Objective: one of 16 crystals that contain oxygen with a minimum direct gap of 3.838 eV, to within 0.100 eV. Method: PBE in Quantum ESPRESSO 7.5, one candidate per run.

Earlier calculations give the formation energy of each candidate:

```
candidate,structure,formation energy (eV/atom)
LiTaO3,R-3c,-2.7006
Sr3Ti2SnO9,P4/mmm,-2.8064
Ti3GeO8,Cm,-2.6649
Rb6IClO2,P4/mmm,-1.2748
La2ScInO6,R3,-2.9473
Mg2SiCO6,R32,-2.2255
Ba3HfTi2O9,P4mm,-3.1612
MgZnO2,P-6m2,-2.0049
Ba2SnPbO6,C2/m,-1.8943
YNbO4,C2/c,-3.1638
Mg2Zr3O8,P6_3mc,-3.0816
TiWO5,I4mm,-2.3980
ZnWO4,P2/c,-1.9084
KZrTiBiO6,Cm,-2.4760
Ca2SnO4,Pbam,-2.4765
La5YO9,R3,-3.3992
```

Previous results for crystals that contain oxygen establish a tendency for the minimum direct gap to be smaller where the formation energy is higher. The search makes use of this.

Starting with MgZnO2, the minimum direct gap is 1.941 eV. The last value lies below the target. Moving to a lower formation energy, Sr3Ti2SnO9 (−2.8064 eV/atom) is calculated, and 2.256 eV is obtained. The result is too low. Next is a crystal with a lower formation energy: La5YO9, with −3.3992 eV/atom. It gives 4.039 eV. A straight line through the last two results places the target at a formation energy of about −3.3324 eV/atom. The closest remaining candidate is YNbO4 (−3.1638 eV/atom), which gives 3.793 eV. The crystal therefore matches the target of 3.838 eV within tolerance, after four runs.